For BaPd2BiSb (Pmm2), the biaxial strain in the (001) plane is sought at which the density equals 8.760 g/cm³ within a tolerance of 0.010 g/cm³. The calculations use SevenNet-0 in SevenNet. At settings other than -2.4, -1.2, 0, +1.2 and +2.4 %, no runs could be done.

Starting at 0 %, one obtains 8.617 g/cm³.

It is known that stretching a crystal usually lowers its density. With the current value too low, the search therefore moves to −2.4 %, where the result is 8.765 g/cm³.

The result therefore agrees with the target of 8.760 g/cm³ within the tolerance, and no further run is needed.